### Setting the density of Al2CoAg (P4/mmm) by varying the biaxial strain in the (001) plane

The task is to find the biaxial strain in the (001) plane at which Al2CoAg (P4/mmm) has a density of 6.754 g/cm³, to within 0.005 g/cm³. Each run uses PBEsol in VASP. Runs can only be done at -3, -2, -1 and 0 %. Nothing in between is available.

Starting at 0 %, the calculation returns 6.732 g/cm³.

The value so far is too low. Since stretching a crystal usually lowers its density, the next run moves to -1 %, which gives 6.752 g/cm³.

This lies within the tolerance, and the search ends.